## Searching films that contain lead for a target surface energy

Which of 11 films that contain lead has a surface energy of 0.36 J/m², within 0.04 J/m²? We calculate the surface energy for one candidate at a time, with r2SCAN+rVV10 in the unnamed code. Earlier calculations give the mean nearest-neighbour distance of each candidate. The table lists them.

| candidate | crystal structure | film | mean nearest-neighbour distance (Å) |
|---|---|---|---|
| PbSe(110) | rock salt | 8.8 Å | 2.85 |
| Pb3SeS2(010) | Immm | 6.0 Å | 2.70 |
| PbTe(110) | rock salt | 13.5 Å | 3.07 |
| K2Ge2Pb2O7(10-10) | P-3 | 10.0 Å | 1.95 |
| CdPbTe2(11-20) | R-3m | 11.2 Å | 2.95 |
| SnPb2Te2Se(10-10) | P-3m1 | 3.9 Å | 2.92 |
| Si2Pb3C(100) | I-4m2 | 6.2 Å | 2.41 |
| Pb5Te3Se2(11-20) | R-3m | 6.7 Å | 2.91 |
| Sn3PbO8(010) | Cmmm | 10.4 Å | 2.03 |
| Si3PbC4(11-20) | P3m1 | 8.1 Å | 1.84 |
| Pb7SeS6(110) | C2/m | 8.3 Å | 2.71 |

For films that contain lead, earlier results link the two properties: when the mean nearest-neighbour distance is larger, the surface energy is mostly lower. We choose candidates with this in mind.

K2Ge2Pb2O7(10-10) goes first. It gives 0.79 J/m². This is too high. So we pick a crystal with a larger mean nearest-neighbour distance: Si2Pb3C(100), with 2.41 Å. It gives 0.47 J/m². The linear estimate gives a mean nearest-neighbour distance of about 2.57 Å. Of the crystals left, Pb3SeS2(010) lies nearest, at 2.70 Å. We get 0.27 J/m². Compare the remaining candidates with the range from 2.41 Å to 2.70 Å. The results so far and the search rule put the wanted mean nearest-neighbour distance inside this range. No untried candidate lies inside it. The search therefore ends without a result. Of the crystals computed, Pb3SeS2(010) gives the closest value, 0.27 J/m².